Search over biaxial strain in the (0001) plane for a target density of Hf5CN4 (R-3m)

At which biaxial strain in the (0001) plane does the density of Hf5CN4 (R-3m) reach 14.096 g/cm³, within 0.030 g/cm³? LDA calculations in Quantum ESPRESSO are used to find out. Only -1.5, -0.75, 0, +0.75 and +1.5 % can be used as settings for the runs.

The search begins at -0.75 %, with a result of 14.224 g/cm³. The current value is too high. It is known that stretching a crystal usually lowers its density. Accordingly, 0 % comes next and yields 14.099 g/cm³. With the result this close to 14.096 g/cm³, within the tolerance, no further runs are needed. The search took two runs.